A search over crystals that contain gallium for a target transverse speed of sound

Among 9 crystals that contain gallium, which one has a transverse speed of sound close to 2.76 km/s? We accept anything within 0.08 km/s. Each run is a PET-OMAD-S calculation in UPET.

From earlier calculations, we already know the volume per atom of each candidate. Here they are.

```
candidate      structure  volume per atom (Å³)
GaIn3Sb3As          Amm2                 31.54
AlGa2InSb4          Pmm2                 30.12
AlGaInN3              Cm                 12.39
LuGa3         Cu3Au type                 17.83
YScGaAu            P-43m                 20.44
Ga4In3Sb2As5         R3m                 26.76
NbGaC2            P6_3mc                 13.34
Ga2Se3              R-3c                 21.31
Sc2GaN3            P-3m1                 10.56
```

Among crystals that contain gallium, earlier results link the two properties. A larger volume per atom mostly comes with a lower transverse speed of sound. That guides the next choice.

We start with NbGaC2. The result is 3.14 km/s. The value is above the target. Next comes a crystal with a larger volume per atom: YScGaAu, at 20.44 Å³. Its result is 1.84 km/s. Fit a line through the two latest results. It suggests a volume per atom of roughly 15.42 Å³. Among the rest, LuGa3 is closest with 17.83 Å³. That gives 1.94 km/s. Here is where the search ends. The results so far, together with the rule we searched by, put the wanted crystal at a volume per atom between 13.34 Å³ and 17.83 Å³. None of the untried candidates falls in that window. The closest we got was NbGaC2, at 3.14 km/s. That took three runs in total.